Here we search among 9 indium vacancies in crystals that contain phosphorus for a defect formation energy of 2.64 eV. A result within 0.04 eV counts as a match. We calculate the candidates one after another with MACE-MPA-0 in MACE.

Earlier calculations give us the maximum shift of a host atom of every candidate. These values are collected in the following table.

```
candidate  crystal structure                                                defect  max. shift of a host atom (Å)
In2SbP                   R3m   In vacancy (next to 1 P and 3 Sb), cell of 31 atoms                          0.437
In2AsP                    Cm            In vacancy (site 5 of 6), cell of 23 atoms                          0.361
In4SbAs2P                 Pm  In vacancy (next to 3 As and 1 Sb), cell of 31 atoms                          2.290
InP              zinc blende                          In vacancy, cell of 31 atoms                          0.177
In2PN                    R3m    In vacancy (next to 3 N and 1 P), cell of 27 atoms                          0.502
In4As3P                  R3m            In vacancy (site 4 of 4), cell of 31 atoms                          0.316
GaIn5P6                P-4m2            In vacancy (site 3 of 3), cell of 23 atoms                          0.233
In4SbP3                 Amm2   In vacancy (next to 3 P and 1 Sb), cell of 31 atoms                          2.421
AlIn6As6P                 Cm            In vacancy (site 5 of 6), cell of 27 atoms                          0.345
```

Earlier results for indium vacancies in crystals that contain phosphorus show that those with a larger maximum shift of a host atom mostly have a lower defect formation energy. We can use this to guide our choice among the candidates.

We start with the In vacancy in In2PN, whose defect formation energy comes out as 2.59 eV.

Too low. So the next pick has a smaller maximum shift of a host atom. The In vacancy in In2SbP, with 0.437 Å, gives 1.25 eV.

Here the rule of thumb fails: the In vacancy in In2SbP takes us away from the target. The maximum shift of a host atom is a useful guide, but not the only thing that counts. We go on to the next step. Since the value is too low, a crystal with a smaller maximum shift of a host atom is chosen next. This is the In vacancy in InP, with 0.177 Å, and it gives 2.68 eV.

This falls within the tolerance, so the search is complete after three runs, and this crystal is our answer.